## Search over biaxial strain in the (010) plane for a target volume per atom of CuP2 (P2_1/c)

For CuP2 (P2_1/c), the biaxial strain in the (010) plane is varied until the volume per atom is within 0.01 Å³ of 16.46 Å³. All runs use PBE in Quantum ESPRESSO. The permitted settings are -0.5, 0, +0.5 and +1 %. No other values can be requested.

A first calculation at -0.5 % gives 16.18 Å³. The current value is too low. Since stretching a crystal usually gives it more volume, the next setting is 0 %, which gives 16.27 Å³.

A straight line through the last two runs reaches the target at about +1.06 %. The nearest available setting is +1 %, which gives 16.46 Å³. The result matches 16.46 Å³ within the tolerance. The search ends after three runs.